# Determination of the share of Cd replaced by Zn at which BaCd (CsCl type) attains a target density

Calculations with PBEsol in VASP were used to establish the share of Cd replaced by Zn at which BaCd (CsCl type) attained a density of 5.644 g/cm³, with a tolerance of 0.030 g/cm³. The grid of settings comprised 0, 33.3, 66.7 and 100 % only.

The first run, at 100 %, gave 5.283 g/cm³. Since the result from the extreme setting used first was too low, all remaining candidates lay on one side of it. The run with 66.7 % followed and yielded 5.457 g/cm³.

The straight line through the previous two runs crossed the target at about 31 %. At 33.3 %, the setting nearest to this, the value was 5.626 g/cm³. This lay close enough to the target of 5.644 g/cm³, and the search stopped after three runs.